This brief seeks the strain along [001] under uniaxial stress that brings the effective electron mass of La2LuAlO6 (C2/m) to 1.083 mₑ within 0.006 mₑ, using r2SCAN in VASP 6.6.1. No settings other than -1.6, -0.8, 0, +0.8 and +1.6 % are available for calculation.

At 0 %, the first result is 1.057 mₑ. This is too low, and one run does not show which way to move, so a second run is made at +0.8 %. It gives 1.085 mₑ. That meets the target of 1.083 mₑ within the tolerance, and the search stops after two runs.